Finding a target density of states near the Fermi level among films that contain hafnium

The question is which of these 11 films that contain hafnium has a density of states near the Fermi level of 2.132 states/eV per atom, within 0.040 states/eV per atom. The density of states near the Fermi level is calculated with PBE in VASP, one candidate at a time. Earlier calculations give the mean nearest-neighbour distance for every candidate, listed below.

```
candidate	crystal structure	film	mean nearest-neighbour distance (Å)
Hf5C2N3(100)	R-3m	8.3 Å	2.1394
HfGa(11-20)	WC type	9.4 Å	2.8397
ZrHfC2(11-20)	R-3m	8.3 Å	2.2533
Hf3CN2(100)	C2/m	14.6 Å	2.2229
Hf2Cu(001)	I4/mmm	16.8 Å	2.8221
HfC(110)	rock salt	11.5 Å	2.2628
HfTiC2(10-10)	R-3m	4.6 Å	2.0690
HfTiSi4(001)	P2/c	6.1 Å	2.5101
Hf2Au(001)	I4/mmm	5.9 Å	2.9261
HfTaN2(11-20)	P-6m2	4.6 Å	2.0464
Hf2TiN3(10-10)	P-3m1	5.5 Å	2.0259
```

For films that contain hafnium, earlier results link a larger mean nearest-neighbour distance to a higher density of states near the Fermi level in most cases. This is used to pick the next candidate.

Starting with Hf5C2N3(100), the calculated density of states near the Fermi level is 0.459 states/eV per atom.

To bring the value up, the next candidate has a larger mean nearest-neighbour distance: Hf2Au(001) (2.9261 Å). The result is 2.119 states/eV per atom.

After two runs, the target is met by Hf2Au(001) with 2.119 states/eV per atom.